## Searching over the biaxial strain in the (0001) plane for a wanted maximum zone-centre phonon frequency without LO shift of WS2 (P6_3/mmc)

Here we search for the biaxial strain in the (0001) plane that gives WS2 (P6_3/mmc) a maximum zone-centre phonon frequency without LO shift of 413 cm⁻¹, to within 1 cm⁻¹. The calculations are done with optB88-vdW, using CP2K 2026.2. It helps to know from the start that runs are possible only at 0, +1.2, +2.4 and +3.6 % and at no setting in between.

The first run, at 0 %, gives 426 cm⁻¹. With +1.2 %, the next run gives 420 cm⁻¹. We chose this setting because the first run, made at one end of the range, gave a value that was too high, which leaves only the settings on one side. The last two runs define a straight line, and that line reaches the target near +2.6 %. The closest setting on offer is +2.4 %. It gives 413 cm⁻¹. Because this is within the tolerance, the search is finished after three runs.